The share of S replaced by Te is sought at which the band gap of GaCuS2 (I-42d) comes to 1.317 eV (tolerance 0.040 eV). Method: HSE06 in the unnamed code. The calculations can be run at 0, 25, 50, 75 and 100 % and at no other setting.

First, at 0 %, the result is 2.146 eV.

With the extreme setting the value is too high, which leaves settings on one side only. 25 % comes next and gives 1.806 eV.

A linear estimate puts the target at about 61 %, so 50 % is next and gives 1.641 eV.

Drawing a straight line through the last two results gives roughly 99 %. The closest setting, 100 %, yields 1.324 eV.

The target of 1.317 eV is met within the tolerance, and the search stops here.